Goal: find the biaxial strain in the (001) plane at which Si3GeO8 (C2) has a density of 2.60 g/cm³ within 0.01 g/cm³, using PBEsol calculations in VASP 6.6.1. At settings other than -2.4, -1.2, 0, +1.2 and +2.4 %, no runs can be done.

First run: -2.4 %, giving 2.81 g/cm³.

It is known that stretching a crystal usually lowers its density. With the current value too high, that points to 0 %, and the run there gives 2.67 g/cm³.

Drawing a straight line through the last two points puts the target near +1.2 %, so +1.2 % comes next and gives 2.60 g/cm³.

This falls within the tolerance, so the search for 2.60 g/cm³ ends with three runs.

Each run named in the text is listed here, earliest first.

| strain (%) | density (g/cm³) |
|---|---|
| -2.4 | 2.81 |
| 0 | 2.67 |
| 1.2 | 2.60 |